The pressure at which ZrWO5 (I4mm) attains a chosen band gap

The aim here is to find the pressure at which ZrWO5 (I4mm) has a band gap of 1.46 eV to within 0.02 eV. We address this with LDA in GPAW. Runs are available at 0, 2.5, 5, 7.5 and 10 GPa and at no other settings.

Our first calculation was done at 0 GPa. It yields 1.30 eV. Because the first run was already at a limit of the range and came out too low, the remaining choices all fall on one side. 5 GPa was next in line and produced 1.39 eV. From a straight line through the last pair of results, the target should be reached near 8.9 GPa. The nearest setting available to us is 10 GPa, and it yields 1.65 eV. Following a straight line through the two most recent runs, we expect the target around 6.3 GPa. At 7.5 GPa, the nearest available setting, we obtain 1.46 eV. This is close enough to 1.46 eV to satisfy the tolerance, and the search stops at this point.